The question is which of 11 crystals that contain scandium has a band gap of 0.647 eV, within 0.050 eV. The band gap is calculated with r2SCAN in the unnamed code, one candidate at a time.

The table below lists the volume per atom of each candidate, as known from earlier calculations.

```
candidate,structure,volume per atom (Å³)
ScAu2,cubic Laves,19.343
Sc3Ru2,P6_3/m,19.699
Sc4Au4Ge3Sn,P-43m,20.791
Y2ScAlN4,R3m,12.216
Sc3Ga2N5,R-3m,10.566
Sc5GeTe4,I4/m,24.748
Sc2AlCu,P4/mmm,18.374
Sc3Al3In5BN12,P31m,12.947
ScInS2,P6_3/mmc,22.520
Sc4InN5,R-3m,11.628
Y2Sc2Si3,P-6m2,25.443
```

Among crystals that contain scandium, a larger volume per atom mostly goes with a smaller band gap, at least in earlier results. That is a useful guide here.

First up is Sc4InN5, which gives 0.846 eV. Since the result is above the target, I picked Y2ScAlN4, with a larger volume per atom of 12.216 Å³, and got 0.642 eV. Close enough: this is the crystal that was wanted.